This report covers a search for the pressure that gives TaPt2Te6 (C2/m) a lattice parameter c of 5.8754 Å within 0.0100 Å, based on rev-vdW-DF2 calculations in VASP. Only 0, 1.5, 3 and 4.5 GPa are available as settings for the runs.

Run 1 at 3 GPa: 5.6518 Å.

Status: the value is too low. It is known that pressure usually shortens the lattice parameters. Setting 0 GPa lies on the side this indicates, and its result is 5.8723 Å.

That meets the target of 5.8754 Å within the set tolerance, so no further runs are needed.